Let us find, among 12 crystals of space group Pmm2, one whose maximum zone-centre phonon frequency without LO shift is 631.2 cm⁻¹ within 20.0 cm⁻¹. We calculate the candidates one by one with r2SCAN in the unnamed plane-wave code.

We start from the mean nearest-neighbour distance of the candidates, which earlier calculations provide:

\begin{tabular}{lr}
\hline
candidate & mean nearest-neighbour distance (Å) \\
\hline
Al3InSb4 & 2.691 \\
Al3BAsP3 & 2.272 \\
Si7C & 2.138 \\
Al5InP6 & 2.382 \\
ZrTi2Pb3O9 & 2.015 \\
TaWAs2 & 2.577 \\
PtIrW2 & 2.738 \\
Ca2TiSnO6 & 2.016 \\
W3MoO12 & 1.810 \\
Ga2In2Bi3As & 2.717 \\
Si7Sn & 2.383 \\
PtRuW2 & 2.731 \\
\hline
\end{tabular}

This trend holds for crystals of space group Pmm2 in earlier results: a larger mean nearest-neighbour distance mostly comes with a lower maximum zone-centre phonon frequency without LO shift. It helps us decide which candidate to try.

As a first try we take Si7Sn. The calculated maximum zone-centre phonon frequency without LO shift is 503.3 cm⁻¹. This is too low, so a crystal with a smaller mean nearest-neighbour distance is chosen next: Al3BAsP3, with a mean nearest-neighbour distance of 2.272 Å. It gives 630.0 cm⁻¹. The result is close enough, so the search can stop here with this crystal.